We want the strain along [0001] under uniaxial stress at which ZrHf2Ti2N5 (R-3m) has a volume per atom of 10.94 Å³, give or take 0.01 Å³. The runs below use PBE in VASP. The settings available are -1.5, -0.75, 0, +0.75 and +1.5 %. No other values can be run.

The run at 0 % is the starting point, and it yields 10.97 Å³.

The value so far is too high. Since stretching a crystal usually gives it more volume, the next setting to try is −0.75 %, and that gives 10.94 Å³. The result is within the tolerance around the target, which ends the search after two runs.